The question is which of 12 crystals that contain potassium has a band gap of 2.09 eV to within 0.10 eV. The band gap is obtained candidate by candidate from PBE+U calculations in GPAW. Before these calculations, the structures were relaxed with PBE, which is not the method used for the values themselves.

For each candidate, the mean atomic mass is known in advance, as the following table shows.

| candidate | structure | mean atomic mass (u) |
|---|---|---|
| K3AgSe2O8 | P-3m1 | 36.5 |
| KSbP2O8 | R-3 | 29.2 |
| K3CrAgSeO8 | P3m1 | 34.6 |
| Rb3K3Au2O2 | P-4m2 | 80.0 |
| K3NaCr2O8 | P-3m1 | 26.6 |
| Rb3K3Cu2O2 | P-4m2 | 53.3 |
| RbK2Cr2AgO8 | P-3m1 | 36.0 |
| K2TaNbO6 | R3m | 44.8 |
| K3Cr2AgO8 | P-3m1 | 32.7 |
| KTaO3 | Cmcm | 53.6 |
| Rb3K3Ag2O2 | P-4m2 | 62.1 |
| K3Cr2CuO8 | P-3m1 | 29.5 |

For crystals that contain potassium, earlier results indicate that the mean atomic mass and the band gap mostly move in opposite directions, with a higher mean atomic mass going with a smaller band gap. We let this guide the search. We start with Rb3K3Ag2O2 and obtain a band gap of 0.22 eV. Since the result is below the target, we turn to a crystal with a lower mean atomic mass, namely K3AgSe2O8 (36.5 u). It gives 2.09 eV. This crystal satisfies the target of 2.09 eV, which ends the search.